## Finding the share of Al replaced by B that gives InAlN2 (P3m1) its target lattice parameter a

We want the share of Al replaced by B at which the lattice parameter a of InAlN2 (P3m1) comes to 3.238 Å, give or take 0.010 Å. Calculations with TPSS in VASP 6.6.1 should tell us. The settings available for runs are 0, 33.3, 66.7 and 100 %, and only those.

First up is 0 %, giving 3.324 Å. Too high at the very first setting, which was already at the edge of the range. So the search can only continue on one side, and 33.3 % is the next stop. It returns 3.233 Å. Close enough to the target of 3.238 Å, so we are done after two runs. Exactly 3.238 Å would fall at about 31.5 %, going by interpolation between the runs.